Runs with PBE in VASP 6.6.1 are used to find the biaxial strain in the (001) plane at which SiGeO4 (P2_1/c) reaches a band gap of 2.550 eV. A deviation of up to 0.010 eV is accepted. The runs are limited to 0, +0.75, +1.5 and +2.25 %.

The search begins with a run at 0 %, which gives 2.648 eV.

The first run sat at the edge of the available settings. Its value came out too high. All remaining candidates lie on one side, and +0.75 % is next. It yields 2.551 eV. This result meets the target. The search stops after two runs.